The question addressed here is which of 11 crystals that contain cobalt has a maximum zone-centre phonon frequency without LO shift of 358.7 cm⁻¹, within 5.0 cm⁻¹. The maximum zone-centre phonon frequency without LO shift is calculated for one candidate at a time with MACE-MPA-0 in MACE 0.3.16. Previous calculations have established the mean nearest-neighbour distance of each candidate, and these values are summarized in the table.

| candidate | mean nearest-neighbour distance (Å) |
|---|---|
| Co2NiCu2 (Immm) | 2.490 |
| TaCo2Ag (P4/mmm) | 2.625 |
| AlCoRuGe (P4mm) | 2.524 |
| Co2Ni5Pt (Cmmm) | 2.499 |
| FeCoNi9Pt (P4mm) | 2.496 |
| Ta2Co9W (R3m) | 2.494 |
| FeCo7Ni8 (Fmmm) | 2.470 |
| Co3HgC (Pm-3m) | 2.081 |
| AlCoCu2 (P4mm) | 2.462 |
| VCoS4 (Cmmm) | 2.235 |
| CoPt (Pmma) | 2.605 |

In crystals that contain cobalt, a larger mean nearest-neighbour distance has usually been associated with a lower maximum zone-centre phonon frequency without LO shift. This observation, limited to crystals that contain cobalt, guides the order in which candidates are examined. The first candidate is FeCo7Ni8, and its maximum zone-centre phonon frequency without LO shift comes out at 278.1 cm⁻¹. As the result is too low, VCoS4 is chosen next, its mean nearest-neighbour distance of 2.235 Å being smaller. It produces 360.4 cm⁻¹. The result matches the target of 358.7 cm⁻¹, so this crystal is the one sought, found after two runs.